Among 10 crystals of three elements, we look for a Young's modulus of 83.9 GPa, within 10.0 GPa, and run MACE-MPA-0 in MACE on one candidate at a time. The following table collects the mean nearest-neighbour distance of the candidates, taken from earlier calculations.

| candidate | structure | mean nearest-neighbour distance (Å) |
|---|---|---|
| Al2Fe6C | P4/mmm | 2.16 |
| NbOsO4 | Cmmm | 2.03 |
| TaNbS8 | P422 | 2.30 |
| MgCdS2 | P-3m1 | 2.67 |
| BPC2 | P222_1 | 1.71 |
| LiMg2Ag3 | P-3m1 | 2.83 |
| Co2RhW | P4/mmm | 2.61 |
| Cu5AgSn2 | Pm | 2.66 |
| MgCuP | Pnma | 2.49 |
| HfNbN2 | Pmmn | 2.23 |

Earlier work on crystals of three elements shows the Young's modulus mostly falling as the mean nearest-neighbour distance rises, so candidates with a larger mean nearest-neighbour distance are expected to have a lower Young's modulus.

The first candidate is Co2RhW, and its Young's modulus comes out as 401.7 GPa.

The result exceeds the target. We therefore pick LiMg2Ag3, whose mean nearest-neighbour distance is larger at 2.83 Å, and obtain 47.9 GPa.

The value falls short, so we move to MgCdS2, with a smaller mean nearest-neighbour distance of 2.67 Å. It returns 60.7 GPa.

Since the value lies below the target, we choose a smaller mean nearest-neighbour distance and calculate Cu5AgSn2 (2.66 Å), which gives 74.6 GPa.

This crystal meets 83.9 GPa, and the search concludes.